The search concerns 15 films with (11-20) faces that contain oxygen. The aim is to find one with an ionisation energy of 4.5 eV ± 0.2 eV, calculating the candidates one at a time with PBE in VASP.

Earlier calculations give the mean nearest-neighbour distance for every candidate. The values are as follows.

```
candidate         crystal structure    film  mean nearest-neighbour distance (Å)
Mg2ZnCdO4(11-20)               P3m1   8.4 Å                                 1.98
Cs2O(11-20)                    R-3m   4.3 Å                                 2.67
Al2O3(11-20)                    R-3   7.3 Å                                 1.81
MgZnO2(11-20)                 P-6m2   5.3 Å                                 1.98
Zn2CdO3(11-20)                 P3m1   6.7 Å                                 1.96
TiZnO3(11-20)                   R3c  10.3 Å                                 1.88
YCuTeO(11-20)                  P3m1   8.0 Å                                 2.28
Li2NbSbO6(11-20)                R-3   5.2 Å                                 1.92
BaHfO2(11-20)                   R3m   5.6 Å                                 2.08
NaCoO2(11-20)                  R-3m   5.9 Å                                 1.98
ScInCu2O4(11-20)              P-3m1   6.6 Å                                 1.90
InGaZnO4(11-20)                 R3m   5.0 Å                                 1.96
La3LuO6(11-20)                 P3m1   7.7 Å                                 2.24
ScGaO3(11-20)                   R3c  10.5 Å                                 1.95
LuYO3(11-20)                   P3m1   7.2 Å                                 2.14
```

Previous results for films with (11-20) faces that contain oxygen relate the two properties. Those with a larger mean nearest-neighbour distance mostly have a lower ionisation energy, and this directs the choice. The first candidate is Al2O3(11-20). Its ionisation energy comes out as 7.3 eV. The result exceeds the target. The next candidate should have a larger mean nearest-neighbour distance, and LuYO3(11-20), at 2.14 Å, is chosen. It yields 4.5 eV. This crystal fulfils the condition. The search ends after two runs.